The question is at which share of Lu replaced by Sc the density of LuMg (CsCl type) reaches 2.46 g/cm³, within 0.20 g/cm³. Calculations with PBEsol in VASP provide the answer. Calculations are available only at 0, 33.3, 66.7 and 100 %, so the search is confined to these settings.

Starting at 33.3 %, the calculation gives 5.37 g/cm³.

To learn how the value responds, a second run at 66.7 % follows the first, too high, result. It gives 4.00 g/cm³.

A further step in the same direction, to 100 %, yields 2.54 g/cm³.

That result falls within the tolerance, which brought the search to an end.